### Tuning the volume per atom of LiScAs2O7 (C2) by strain along [100] under uniaxial stress

My aim in this section is to find the strain along [100] under uniaxial stress at which LiScAs2O7 (C2) attains a volume per atom of 12.801 Å³, to within 0.020 Å³. The calculations were done with PET-OMAD-S, using UPET 0.3.1. Calculations are available only at the following settings: -2.4, -1.2, 0, +1.2 and +2.4 %.

I started the search at 0 %, where the value comes out as 12.639 Å³. The search has so far produced a value that is too low. As stretching a crystal usually gives it more volume, the setting to try next is +1.2 %. Its result is 12.716 Å³. From the last two runs, a linear estimate puts the target at roughly +2.5 %. At +2.4 %, the nearest available setting, the result is 12.790 Å³. This meets the target of 12.801 Å³ within the tolerance, which concludes the search.